# The mean nearest-neighbour distance of Al2Ga2As3P (Cm) as a function of the strain along [100] under uniaxial stress

Using tblite with GFN1-xTB, we search for the strain along [100] under uniaxial stress at which the mean nearest-neighbour distance of Al2Ga2As3P (Cm) equals 2.398 Å to within 0.001 Å. Calculations can be run only at the settings -2, -1, 0, +1 and +2 %.

Our starting point is 0 %. There the result is 2.408 Å.

We know that stretching a crystal usually moves its atoms apart. With the current value too high, this points to −1 % as the next setting, and the run there gives 2.403 Å.

A linear estimate from the last two runs points to about −2.0 %. The nearest setting we can use is −2 %, and it gives 2.397 Å.

This is within the tolerance, so the search ends here.